### Locating a crystal with a chosen density among crystals that contain oxygen

We look for a crystal among 14 crystals that contain oxygen whose density is 6.3 g/cm³, to within 0.2 g/cm³. Each candidate is calculated separately with MACE-MPA-0, using MACE.

For every candidate, the mean atomic mass is known beforehand. It is given in the following table.

| candidate | structure | mean atomic mass (u) |
|---|---|---|
| Hf4Al2CO | P-3m1 | 99 |
| ScPO4 | Cmmm | 23 |
| BaMgZrHfO6 | I-4 | 53 |
| Bi2TeO2 | I4/mmm | 116 |
| ScAlO3 | C2/c | 24 |
| Si3GeO8 | C2/m | 24 |
| Ce2YScO6 | P3m1 | 51 |
| Sc2Ti2O7 | Fd-3m | 27 |
| TaAlO4 | I4_1/a | 45 |
| Li2CdSiO4 | C222_1 | 27 |
| Hf3TiO8 | Amm2 | 59 |
| GaBiO3 | I4/mcm | 65 |
| Cd3BiO8 | R-3m | 56 |
| Mg2ZnHgO4 | Imm2 | 47 |

Among crystals that contain oxygen, a higher mean atomic mass mostly goes with a higher density, as earlier results show. We use this to choose which candidate to calculate.

The first calculation, for Sc2Ti2O7, gives 4.1 g/cm³. Since we are below the target, we move to a higher mean atomic mass. BaMgZrHfO6, at 53 u, gives 6.4 g/cm³. The search is complete: this is the crystal we were after, found after two runs.